Target: a shortest interatomic distance of 2.356 Å for CdGeAs2 (chalcopyrite), within 0.004 Å, set by isotropic strain. Runs use LDA in the unnamed plane-wave code. The accessible settings are limited to -3, -2.25, -1.5, -0.75 and 0 %.

At -2.25 %, the first result is 2.373 Å.
Because stretching the lattice lengthens the bonds, a value that is too high calls for a move to -3 %. That setting gives 2.355 Å.
At -3 %, 2.355 Å meets the target of 2.356 Å, after two runs.
Interpolation between the runs puts exactly 2.356 Å at about -2.958 %.